## Finding the right share of Ga replaced by Al for a chosen volume per atom in LiGaO2 (R-3m)

For LiGaO2 (R-3m), the aim is a volume per atom of 8.33 Å³, within 0.04 Å³. The question is what share of Ga replaced by Al gets there, and MACE-MPA-0 calculations in MACE 0.3.16 answer it. Not every setting is open to calculation. Runs can be carried out at 0, 33.3, 66.7 and 100 % only.

To begin with, a calculation at 33.3 % yields 8.83 Å³. That is too high, and one run does not show which way to go, so a second run is made at 66.7 %. It gives 8.58 Å³. Heading the right way but not yet there, the next calculation goes on to 100 %. It returns 8.32 Å³. That meets the target within the tolerance, so no further runs are needed. Interpolated between the calculated points, the setting for exactly 8.33 Å³ comes to about 98.7 %.